Here is how I looked for the biaxial strain in the (10-10) plane that brings the mean nearest-neighbour distance of Si3N4 (P6_3/m) to 1.7417 Å, within 0.0008 Å. All runs used SevenNet-0+D3(BJ) in SevenNet. The setup allows runs at -2, -1, 0, +1 and +2 %, but not at any other setting.

Starting at 0 %, the calculation gave 1.7351 Å. With the current value too low, and given that stretching a crystal usually moves its atoms apart, the sensible next step was +2 %. It produced 1.7433 Å.

The target lies between the results at 0 % and +2 %, so I tried +1 %, which lies between them. It gave 1.7395 Å. Neither of the adjacent settings +1 % and +2 % gets within the tolerance, although 1.7417 Å lies between what they give. The best of them is +2 %, with 1.7433 Å. By linear interpolation the target would be reached at about +1.6 %, which is not one of the available settings.

All of the runs above are collected here in the order I ran them.

```
strain (%)  mean nearest-neighbour distance (Å)
0                                        1.7351
2                                        1.7433
1                                        1.7395
```